The aim is to find which of 15 crystals that contain potassium has a maximum zone-centre phonon frequency without LO shift of 883.3 cm⁻¹ to within 30.0 cm⁻¹. Candidates are taken one at a time and calculated with MACE-MPA-0 in MACE 0.3.16. We start from results that are already available. Earlier calculations give the following values of volume per atom for the candidates.

| candidate | structure | volume per atom (Å³) |
|---|---|---|
| K3IBr2 | P-3m1 | 40.555 |
| K3TaNb2O9 | Amm2 | 13.521 |
| KYMo2O6 | P-6m2 | 13.642 |
| KHf2TiO6 | Fm-3m | 13.818 |
| K2Si2O5 | I4_1/a | 16.845 |
| KLaSnBiO6 | F-43m | 15.063 |
| KFe2Hg9 | P6/mmm | 26.181 |
| KScO2 | R-3m | 14.147 |
| KScNb2O6 | Amm2 | 13.495 |
| Rb3K3Ag2O2 | P4mm | 32.864 |
| KLiTa2O6 | R3 | 12.853 |
| K2PdF4 | I4/mmm | 17.851 |
| KLiNb2Se6 | R32 | 25.089 |
| K2SnI6 | P4/mnc | 44.621 |
| KCu4O3 | P4/mmm | 13.938 |

In crystals that contain potassium, as earlier results show, the maximum zone-centre phonon frequency without LO shift mostly decreases as the volume per atom becomes larger. This served as our guide in the search. The search begins with KLaSnBiO6. Its maximum zone-centre phonon frequency without LO shift is 711.6 cm⁻¹. Since the value is too low, the next choice is KLiTa2O6, with a smaller volume per atom of 12.853 Å³. Its result is 907.9 cm⁻¹. Since this crystal meets the target, we stop here.